Adjusting biaxial strain in the (100) plane to reach a chosen minimum direct gap in ZnCdSi2As4 (I-4)

Calculations with PBE0 in the unnamed plane-wave code were used to find the biaxial strain in the (100) plane that brought the minimum direct gap of ZnCdSi2As4 (I-4) to 2.195 eV, within 0.030 eV. The runs were limited to -1, 0, +1 and +2 %. No other settings were possible.

A first calculation at 0 % gave 2.313 eV.
Since the value was too high and one run gave no direction, the next run was placed at +1 %. Result: 2.253 eV.
From a straight line through the last two points, the target lay at about +2.0 %. At +2 %, the nearest available setting, the result was 2.114 eV.
The search stopped without success. Runs at the neighbouring settings +1 % and +2 % fell on either side of the target, 2.195 eV, both outside the tolerance. +1 % was the closer, with 2.253 eV. By linear interpolation the target corresponded to about +1.4 %.